# Setting the density of VZn3 (Cu3Au type) by variation of biaxial strain in the (001) plane

The biaxial strain in the (001) plane giving a density of 7.443 g/cm³ ± 0.020 g/cm³ for VZn3 (Cu3Au type) is sought. Runs are made with PBE in the unnamed code. The available settings are limited to -4.5, -3, -1.5 and 0 %.

At 0 %, 7.336 g/cm³ is obtained. Because stretching a crystal usually lowers its density, and the value obtained so far is too low, the search was moved to -1.5 %. This run gave 7.455 g/cm³. The result lies within the tolerance of the target, so the search was ended after two runs. For exactly 7.443 g/cm³, interpolation between runs gives about -1.35 %.